The question here is at which biaxial strain in the (100) plane the density of GaCuW2O8 (C2/c) reaches 8.17 g/cm³, within 0.02 g/cm³. Calculations with PET-MAD-S 1.6 in UPET 0.3.1 are used to answer it. Calculations are available only at the following settings: -2, -1, 0, +1 and +2 %.

The search opens with a run at 0 %, which gives 8.10 g/cm³. With the result too low, we can rely on a simple physical fact: stretching a crystal usually lowers its density. The setting that this suggests next is -2 %, and it gives 8.25 g/cm³.

A linear estimate from the last two points puts the target near -0.9 %, so we run at -1 %, the closest setting, and obtain 8.18 g/cm³. This is close enough to 8.17 g/cm³ to end the search, which took three runs in total.